Which of 11 crystals that contain selenium comes to a band gap of 2.854 eV, give or take 0.100 eV? To find out, HSE06 calculations in VASP are run for one candidate at a time. Atomic positions and cells were taken from a prior relaxation with PBEsol. What is known beforehand is the mean atomic mass of each candidate, as given below.

| candidate | structure | mean atomic mass (u) |
|---|---|---|
| Zn2BeHgTe2Se2 | Pmm2 | 94.19 |
| AlInSe3 | Cc | 75.74 |
| Mg6TeSe4S | P3m1 | 51.78 |
| BeSe | NiAs type | 43.99 |
| Na4SeS | P4/mmm | 33.83 |
| CdPb2SeS2 | P3m1 | 111.65 |
| Tl2PbSe3 | C2/m | 142.15 |
| Li2AlGaSe4 | Pc | 53.31 |
| Be5SeS4 | I-4m2 | 25.23 |
| ZnBeSe2 | P-4m2 | 58.08 |
| BaZrSeO2 | P4/mmm | 67.90 |

Earlier results for crystals that contain selenium point to a tendency for the band gap to be smaller when the mean atomic mass is higher, and the search makes use of this.

The first candidate is Tl2PbSe3, with a calculated band gap of 0.000 eV. As the result is too low, the search moves to a lower mean atomic mass and takes ZnBeSe2 (58.08 u), which comes out at 3.580 eV. The last two results, taken on a straight line, point to a mean atomic mass of about 75.13 u, so AlInSe3 is chosen, whose mean atomic mass of 75.74 u is closest among those left. It gives 2.085 eV. A straight line through the last two results puts the target at a mean atomic mass of about 66.66 u. Of the candidates left, BaZrSeO2 comes nearest, at 67.90 u, and gives 2.849 eV. This result lies within the tolerance, and the crystal is the one sought.